The task: among 9 crystals of space group I4/mmm, find one with a volume per atom of 13.72 Å³, within 0.20 Å³. Each candidate is calculated in turn with PBE+U in VASP.

Each candidate comes with a known mean atomic mass:

| candidate | mean atomic mass (u) |
|---|---|
| KNa2Mn2F7 | 27.3 |
| Sr4V3TlO12 | 45.0 |
| EuRh2SiP | 83.4 |
| Na2La2Mn3O10 | 38.2 |
| Y4Ni3O10 | 40.7 |
| Li2V2CdO7 | 28.3 |
| La2CuO4 | 57.9 |
| Ba2LaMn2O7 | 53.0 |
| BaLa2Fe2O7 | 53.2 |

Among crystals of space group I4/mmm, a higher mean atomic mass mostly goes with a larger volume per atom. Earlier results show this. We use it to pick the next candidate. Candidate one is La2CuO4. Its calculated volume per atom is 14.55 Å³. The value is above the target. Next is Ba2LaMn2O7, with a lower mean atomic mass of 53.0 u. It gives 13.86 Å³. The result matches 13.72 Å³ within the tolerance. The search among the crystals stops here.